This search varies the pressure for AuBiCl4 (Cmmm). The target is a volume per atom of 26.4 Å³, give or take 0.2 Å³. The calculations use PBE+D3(BJ) in Quantum ESPRESSO 7.5. We can run at 0, 1.5, 3 and 6 GPa. No other settings are possible.

First run: at 0 GPa, the value is 28.7 Å³. So far the result is too high. Since pressure lowers the volume per atom, the next run uses 1.5 GPa. The result is 27.3 Å³. Drawing a straight line through the last two results gives about 2.5 GPa. The nearest setting we can use is 3 GPa. There the value is 26.4 Å³. This is within the tolerance of the target, 26.4 Å³. The search ends here, after three runs.